Target: a lattice parameter c of 7.4684 Å ± 0.0080 Å for AlAgTe2 (P3m1). Setting varied: share of Ag replaced by Li. Method: LC-ωPBE, run in VASP 6.6.1. Only the settings 0, 33.3, 66.7 and 100 % are available for runs.

Starting at 0 %, the result is 7.4985 Å.

With the first run at the edge of the range already too high, the remaining candidates all lie on one side. The next is 33.3 %, with 7.4664 Å.

That is within the tolerance. The search stops here, after two runs.